## Biaxial strain in the (100) plane needed to reach a target density in SiS2 (Ibam)

For SiS2 (Ibam), the question is which biaxial strain in the (100) plane gives a density of 2.098 g/cm³, within 0.007 g/cm³. Calculations with PBE+D3(BJ), run in GPAW 26.7.0, are used to answer it. Keep in mind that runs exist only for -2.4, -1.2, 0, +1.2 and +2.4 %, so the answer must be one of these settings.

A first calculation at -1.2 % yields 2.196 g/cm³. Because stretching a crystal usually lowers its density, a result that is too high tells us which side to search on. The next run uses 0 % and gives 2.161 g/cm³. Drawing a straight line through the last two points gives about +2.2 % for the target. The nearest setting we can use is +2.4 %. It gives 2.094 g/cm³. This meets the target within the tolerance, and the search stops after three runs.